This section searches for the pressure that brings the lattice parameter c of LiNbO3 (R3c) to 13.5744 Å, within 0.0200 Å. All runs use PBEsol in VASP. The calculations are possible at 0, 4, 8 and 16 GPa and at no other setting.

At 0 GPa, our first run yields 13.8140 Å.

So far the result is too high. We know that pressure usually shortens the lattice parameters. This points to 8 GPa, which yields 13.5878 Å. The result falls within the tolerance, so no further run is needed.